Net spin moment per atom across films that contain chromium: a screening study

Which of the 16 films that contain chromium reaches a net spin moment per atom of 1.486 μB, within 0.040 μB? To answer this, PBE calculations in Quantum ESPRESSO are run for one candidate at a time. From earlier calculations, the mean nearest-neighbour distances of the candidates are as follows.

```
candidate       crystal structure                     film  mean nearest-neighbour distance (Å)
TiCrSe2(10-10)              P-3m1                    9.5 Å                               2.5491
Cr5Co2(001)                     –  10 Å, Co at the surface                               2.4191
Ti2CrN3(110)               I4/mmm                    8.4 Å                               2.0130
TiCrN2(110)                P4/mmm                    8.4 Å                               2.0410
Cr2AsP(010)                     –    7 Å, P at the surface                               2.3839
NbCrO4(110)                I4_1md                    7.0 Å                               1.9057
ZrCrRu2(110)               P4/mmm                    8.9 Å                               2.6021
CrAgS2(11-20)                 R3m                    3.5 Å                               2.3245
CrTe(001)               rock salt                    8.6 Å                               2.8080
Cr3Se4(110)                  C2/m                    7.0 Å                               2.4619
TaCrO4(100)                  Cmmm                   13.0 Å                               1.9238
CrSb(10-10)             NiAs type                   10.4 Å                               2.7290
ZrTiCrN3(010)                Imm2                    4.4 Å                               2.0925
CrSi(11-20)              P6_3/mmc                    8.3 Å                               2.3335
Mn3CrB4(001)                    –   8 Å, Cr at the surface                               1.9354
CrAs(010)                       –   7 Å, As at the surface                               2.4685
```

Among films that contain chromium, a larger mean nearest-neighbour distance has mostly gone with a larger net spin moment per atom in earlier results. The choice of candidates follows this trend.

A first calculation, for TiCrSe2(10-10), yields a net spin moment per atom of 1.031 μB.

Since the result is below the target, the next candidate has a larger mean nearest-neighbour distance. The choice is CrTe(001) (2.8080 Å), which gives 1.999 μB.

Linear estimation from the last two results suggests a mean nearest-neighbour distance of about 2.6708 Å. With 2.7290 Å, CrSb(10-10) is the nearest candidate left. It yields 1.484 μB.

Here the search stops, since this crystal meets the target within the tolerance.